At which strain along [001] under uniaxial stress does the transverse strain of SiO2 (I4_1/amd) attain -0.400 %, within a tolerance of 0.070 %? This question is addressed by non-SCC DFTB calculations in DFTB+. Runs could be performed exclusively at -2, -1, +1 and +2 %, and no intermediate settings were considered.

A first calculation is made at -2 %, giving 0.905 %. The value obtained so far is too high. Since a crystal that is stretched in one direction usually shrinks across it, the next run used -1 %, which gave 0.405 %. A straight line through the last two runs reaches the target at approximately +0.6 %. The nearest available setting, +1 %, gives -0.200 %. The straight line through the preceding two runs meets the target at roughly +1.7 %. At the nearest available setting, +2 %, the result is -0.402 %. The result agrees with the target of -0.400 % within the tolerance, which concludes the search.